## Biaxial strain in the (0001) plane as a route to a target band gap in SiO2 (P6_222)

The question here is the biaxial strain in the (0001) plane at which SiO2 (P6_222) attains a band gap of 8.308 eV, within 0.004 eV, and it is answered by calculations with mBJ in VASP. Prior to the calculations, PBEsol was used to relax the crystal structures. Runs could be performed at 0, +0.5, +1 and +1.5 % and at no other settings.

The first run, at 0 %, gives 8.399 eV. With the first run placed at the extreme end of the range and its result too high, the search could only move in one direction. +1 % was therefore tried next, giving 8.377 eV. Continuing in the same direction to +1.5 % gives 8.309 eV, since the last step did not go far enough. That result is within the tolerance, and no further runs were needed.